**Finding a suitable elastic constant C11 among crystals that contain cadmium**

The task is to find, among 9 crystals that contain cadmium, a crystal whose elastic constant C11 is 265 GPa, to within 5 GPa. Each candidate is calculated in turn with MACE-MPA-0 in MACE.

For each candidate, the volume per atom is known from earlier calculations:

```
candidate   structure  volume per atom (Å³)
MnCdS2           R-3m                 19.41
BaCdSn2O6          R3                 15.02
CdNi2O4        spinel                 11.33
CdCoO2            R3m                 14.42
Zn2CdO3          P3m1                 13.83
BeCd3Se2S2       P3m1                 24.85
Cs2Cd3SeN2     P6/mmm                 36.03
SrCd2As2        P-3m1                 26.47
Cd2MoSiO6       Fm-3m                 11.15
```

Since earlier results for crystals that contain cadmium show that a larger volume per atom mostly goes with a lower elastic constant C11, we can use the volume per atom to guide the choice. The search starts with CdNi2O4, which gives 174 GPa. Below the target: a smaller volume per atom is needed, and Cd2MoSiO6, at 11.15 Å³, gives 266 GPa. With this result the search ends: this crystal is the one that was looked for.